### Finding the pressure that gives VReTe3S (P3m1) a chosen lattice parameter a

The question is at which pressure the lattice parameter a of VReTe3S (P3m1) reaches 3.4684 Å, within 0.0070 Å. Calculations with r2SCAN+D3(BJ) in GPAW answer it. Runs are available only at the following settings: 0, 1, 2, 3 and 4 GPa.

At 0 GPa the result is 3.4894 Å. The result up to now is too high. The relevant fact is that pressure usually shortens the lattice parameters. This points toward 1 GPa. At 1 GPa the value is 3.4561 Å. The results for 0 GPa and 1 GPa straddle 3.4684 Å. The two settings are neighbours, so no setting lies between them. Neither result is close enough. The closest setting is 1 GPa, with a value of 3.4561 Å. The target would be reached at about 0.6 GPa on a straight line.